## The mean nearest-neighbour distance of LiMg6MnO8 (P4/mmm) as a function of biaxial strain in the (100) plane, with a search for a target value

At which biaxial strain in the (100) plane does the mean nearest-neighbour distance of LiMg6MnO8 (P4/mmm) reach 2.0061 Å, within 0.0020 Å? I answer this with PBEsol calculations in the unnamed code. The available settings are -2, -1, 0, +1 and +2 %, and I have no runs between them.

The first run, at +1 %, gives 2.0320 Å. Because stretching a crystal usually moves its atoms apart and the current value is too high, the next setting to try is 0 %. It gives 2.0239 Å. The last two runs, joined by a straight line, point to about −2.2 %. I take −2 % as the nearest setting and obtain 1.9885 Å. A linear estimate from the last two runs puts the target near −1.0 %, so I run at −1 %, the closest available setting. It gives 2.0062 Å. This falls within the tolerance, so I ended the search.